# A search over crystals that contain lithium for a given mean nearest-neighbour distance

Calculations with r2SCAN in GPAW are used to identify which of 14 crystals that contain lithium has a mean nearest-neighbour distance of 2.403 Å, to within 0.040 Å. They are done one candidate at a time.

The table below lists the candidates together with their mean atomic mass, which is already known.

| candidate | structure | mean atomic mass (u) |
|---|---|---|
| LiMgAg2 | P4/mmm | 62 |
| LiAlO2 | R3m | 16 |
| LiMg2Ge | Heusler | 32 |
| LiC | Immm | 9 |
| Li2Se | Pn-3m | 31 |
| LiBS2 | R3m | 20 |
| LiPt | WC type | 101 |
| Na2LiInF6 | Fm-3m | 28 |
| LiIn2Pt | Heusler | 108 |
| Li2MgPb | P6_3/mmc | 61 |
| Li2S | antifluorite | 15 |
| LiBr | zinc blende | 43 |
| LiInSi | half-Heusler | 50 |
| Na2LiScCl6 | Fm-3m | 31 |

The choice is guided by earlier results for crystals that contain lithium, which show that those with a higher mean atomic mass mostly have a larger mean nearest-neighbour distance.

We begin with Na2LiInF6, which gives 2.151 Å. The result falls short of the target. The next candidate therefore has a higher mean atomic mass: LiInSi (50 u), which gives 2.698 Å. A straight line through the last two results puts the target at a mean atomic mass of about 38 u. Of the remaining candidates, LiBr comes nearest (43 u), and it gives 2.543 Å. The last two results indicate, by a linear estimate, a mean atomic mass of roughly 37 u. Among those left, LiMg2Ge with 32 u is nearest, and its result is 2.897 Å. Against expectation, the result for LiMg2Ge is further from the target than before. Other factors besides the mean atomic mass must play a role. We continue. Since the value lies above the target, Li2Se follows, with its lower mean atomic mass of 31 u. It yields 2.387 Å. This crystal is therefore the one that was sought, and the search ends here.